## Locating a crystal with a chosen density among crystals that contain silver

The question is which of 15 crystals that contain silver has a density of 5.224 g/cm³, within 0.400 g/cm³. We calculate the density for one candidate at a time, with SevenNet-0 in SevenNet. Each candidate is listed below with its mean atomic mass, which is known in advance.

```
candidate,structure,mean atomic mass (u)
Al2Cu2Ag2Au3,P3m1,109.75
NiAgIr2,P4mm,137.75
In4Ni6AgPd,Pmm2,85.48
Ag6AuPd,P4/mmm,118.83
Ag2BrCl,P4/mmm,82.77
InAgGe2O6,R-3,46.39
LiTa2AgO6,Cmmm,57.27
Ba2InAgO4,P4/mmm,70.17
In8Ni3Ag,P422,100.21
KVAg2F6,Fm-3m,41.98
AlAgSe2,P-4m2,73.20
AgSbF4,R-3m,50.94
Fe3Ni2AgPt6,C2/m,130.27
Nb3Ag,Cmmm,96.65
CoAg3,Cmmm,95.64
```

Previous results for crystals that contain silver suggest a rule we can use here: a higher mean atomic mass mostly comes with a higher density. We pick candidates accordingly. For Ba2InAgO4, the first candidate, the density is 5.962 g/cm³. The value exceeds the target. A candidate with a lower mean atomic mass is LiTa2AgO6 (57.27 u), and its result is 7.839 g/cm³. Against expectation, the value for LiTa2AgO6 moved away from the target. We keep in mind that the mean atomic mass is only a rough guide and carry on. We are above the target and go to a lower mean atomic mass: the calculation for KVAg2F6, with a mean atomic mass of 41.98 u, yields 4.192 g/cm³. A straight line through the last two results puts the target at a mean atomic mass of about 46.31 u. Of the remaining candidates, InAgGe2O6 (46.39 u) comes nearest. It gives 5.307 g/cm³. Hence this crystal is the one we set out to find, and the search ends.